Goal: find the strain along [0001] under uniaxial stress at which the transverse strain of Ti2CN (P3m1) equals 0.517 % to within 0.050 %. Method: PBE calculations in GPAW 26.7.0. For this question, the set of allowed settings is fixed: -2.4, -1.2, +1.2 and +2.4 %.

At +1.2 %, the first run gives −0.253 %. The next run uses −1.2 % and gives 0.265 %. This choice follows from two facts: the value so far is too low, and a crystal that is stretched in one direction usually shrinks across it.

A straight line through the last two runs reaches the target at about −2.4 %. The nearest available setting is −2.4 %, and it gives 0.541 %. The value is close enough to the target of 0.517 %, so no further run is needed.